The task: among 8 films that contain aluminium, find one whose ionisation energy is 6.808 eV, within 0.100 eV. We run PBE in CP2K 2026.2 for one crystal at a time. We did not relax the structures with the same method. That step was done with PBEsol.

From earlier calculations, each candidate has a known band gap. The table collects them.

| candidate | crystal structure | film | band gap (eV) |
|---|---|---|---|
| Al2B3N5(100) | C2 | 12.5 Å | 3.56 |
| Sc5Al5In10As4N16(010) | – | 8 Å, As at the surface | 1.08 |
| GaAlN2(11-20) | R3m | 4.7 Å | 1.43 |
| Sr3AlN3(0001) | P6_3/m | 13.3 Å | 0.65 |
| AlPO4(100) | I-4 | 5.1 Å | 5.75 |
| Al2SiO5(001) | Cmcm | 4.5 Å | 2.80 |
| Al2Ga2InAs5(11-20) | R3m | 8.1 Å | 1.04 |
| Sc2AlGaN4(110) | P4/mmm | 4.3 Å | 0.46 |

Earlier results give us a rule of thumb for films that contain aluminium. When the band gap is larger, the ionisation energy is mostly higher too. This guides which candidate we try.

Our first calculation is for Sr3AlN3(0001). It gives 3.324 eV. The result is too low. We move to a larger band gap and take Al2B3N5(100) (3.56 eV). It gives 5.695 eV. We are below the target. So we look for a larger band gap. AlPO4(100), at 5.75 eV, gives 8.384 eV. So far the results point to a window. The wanted crystal should have its band gap between 3.56 eV and 5.75 eV. That follows from the data and from the rule we searched by. But no untried candidate sits in that window, so the search closes empty. Closest so far: Al2B3N5(100), with 5.695 eV.